Finding the share of Si replaced by Ge that gives Si2N2O (Cmc2_1) the wanted lattice parameter a

Using PBEsol in the unnamed code, we look for the share of Si replaced by Ge at which the lattice parameter a of Si2N2O (Cmc2_1) equals 9.2440 Å to within 0.0200 Å. Keep in mind that calculations are available only at 0, 25, 50, 75 and 100 %, so the answer has to be one of these settings.

At 25 %, the first calculation yields 9.0270 Å.

Since the result lies below the target and a single run shows no trend, we add a run at 50 %. It gives 9.1565 Å.

Fitting a straight line to the last two results suggests 67 %. Rounding to the nearest available setting, we run 75 % and get 9.2415 Å.

That is close enough to the target of 9.2440 Å, and the search ends after three runs.